Finding a target minimum direct gap among crystals that contain germanium

Using CP2K with PBE, we calculate the minimum direct gap of 11 crystals that contain germanium one at a time, until one reaches 2.827 eV within 0.100 eV. Before starting, it helps to recall the formation energy of the candidates, known from earlier calculations:

```
candidate          structure  formation energy (eV/atom)
La2SiGeO7                 Cm                       -2.78
GeSn5N8                   Pm                        0.39
Hf2TiGeO8              P-42m                       -2.92
Si5Ge9                   R3m                        0.02
Zr3GeO8                 Amm2                       -2.83
SiGe3                  P-4m2                        0.02
Si3Ge2C5                 R3m                        0.05
Si3GeSeN4O                P1                       -0.97
Y3Ge6N11                P4bm                       -0.49
HfGeO3      cubic perovskite                       -2.24
ZrNiGe          half-Heusler                       -0.78
```

For crystals that contain germanium, earlier results suggest a simple trend: the formation energy and the minimum direct gap tend to move in opposite directions, so a higher formation energy mostly means a smaller minimum direct gap. We let this trend guide the search. The calculation for HfGeO3 comes first and gives 1.902 eV. That lies below the target, so we look for a lower formation energy. The choice is Hf2TiGeO8, whose formation energy is -2.92 eV/atom, and the result is 2.845 eV. So Hf2TiGeO8 is the crystal we were looking for, with a value of 2.845 eV. It took two runs to find it.